Runs with LAK in VASP are used to find the biaxial strain in the (111) plane at which TaC (rock salt) has a density of 14.220 g/cm³, to within 0.050 g/cm³. Calculations are available only at the following settings: -3.6, -2.4, -1.2 and 0 %.

At 0 %, the first run yields 14.132 g/cm³. Because stretching a crystal usually lowers its density, a value that is too low points the search towards −1.2 %, where the result is 14.363 g/cm³. Neither −1.2 % nor 0 %, which are neighbouring settings, gives a result within the tolerance, although the target of 14.220 g/cm³ lies between their values. The better of the pair is 0 %, giving 14.132 g/cm³. Interpolating linearly, the target would be met at about −0.5 %.